Sought: the share of Sb replaced by As that gives Ga2SbP (P-4m2) a volume per atom of 21.34 Å³, within 0.10 Å³. All runs were made with PET-OMAD-S in UPET. No settings other than 0, 33.3, 66.7 and 100 % were considered in the calculations.

The first run, at 33.3 %, gives 23.08 Å³. The result lies above the target. To find the direction, a second run is performed at 66.7 %, which yields 22.20 Å³. The target is estimated at about 99 % by a straight line through the two latest runs. The nearest setting that can be used is 100 %, and it gives 21.37 Å³. The deviation from the target is within the tolerance. The search was therefore closed.